### Choosing one of the films that contain tellurium by its ionisation energy

My aim was to find a crystal among 10 films that contain tellurium with an ionisation energy of 5.4 eV, allowing a deviation of 0.1 eV. Each candidate was calculated separately with HSE03 in VASP. All structures were taken from an earlier relaxation with PBEsol. The table below lists the band gap of each candidate, taken from earlier calculations.

| candidate | crystal structure | film | band gap (eV) |
|---|---|---|---|
| Ge2SnTe3(010) | Cm | 8.5 Å | 0.81 |
| Pb5TeSe2S2(11-20) | R-3m | 8.6 Å | 1.48 |
| Hg3Te2Se(100) | I-4m2 | 4.5 Å | 1.56 |
| Ag6TeO6(11-20) | R-3 | 10.3 Å | 1.13 |
| Te2Se(100) | C2 | 10.8 Å | 0.94 |
| PbTe(001) | rock salt | 9.6 Å | 1.06 |
| Pb2TeS(110) | P4/mmm | 6.3 Å | 1.15 |
| GeSnTe2(010) | Cm | 4.3 Å | 0.76 |
| CdTe(10-10) | wurtzite | 15.9 Å | 1.78 |
| GeSnTeSe(11-20) | R3m | 8.3 Å | 0.86 |

For films that contain tellurium, earlier results suggest that the ionisation energy is mostly higher when the band gap is larger. I used this rule to pick candidates.

For GeSnTeSe(11-20), the first candidate, I got an ionisation energy of 4.8 eV.

Because the result was too low, I looked for a larger band gap and chose Pb5TeSe2S2(11-20) at 1.48 eV. I got 4.9 eV.

The value was too low. I therefore picked CdTe(10-10), with a larger band gap of 1.78 eV, and got 5.6 eV.

Because the result was too high, I looked for a smaller band gap and chose Hg3Te2Se(100) at 1.56 eV. I got 5.4 eV.

This crystal is the one I was looking for, so the search ended there.